### Screening crystals of four elements by band gap

Here 12 crystals of four elements are searched for a band gap of 6.542 eV, within 0.200 eV, with one candidate at a time calculated by PBE0+D3(BJ)-ATM in the unnamed plane-wave code. The crystal structures had been relaxed with r2SCAN before these calculations.

Listed below is the mean atomic mass of every candidate, which is known in advance.

```
candidate,structure,mean atomic mass (u)
Mg4SiGeO8,F-43m,23
Hf2NbVO8,I-4,52
Mg4HfSiO8,F-43m,31
Mg4TiSiO8,F-43m,22
AlGa2SbAs2,P3m1,73
Mg2Zn2CdTe5,Imm2,93
Ba2TaInO6,P4/mmm,67
Ba2NbInO6,P4/mmm,58
Zr2NbVO8,I-4,38
Sc2TaVO8,I-4,37
Mg4SiSnO8,F-43m,27
LaYAl2O6,R32,38
```

The choice is guided by earlier results for crystals of four elements: in these, a higher mean atomic mass mostly comes with a smaller band gap.

The search starts with Mg4SiSnO8, which gives 5.781 eV. Too low a result calls for a lower mean atomic mass, and Mg4TiSiO8, with 22 u, gives 7.310 eV. By a linear estimate from the last two results, the target corresponds to a mean atomic mass of about 25 u. The closest remaining candidate, Mg4SiGeO8 at 23 u, gives 6.678 eV. The crystal thus meets the target within the tolerance, and the search ended.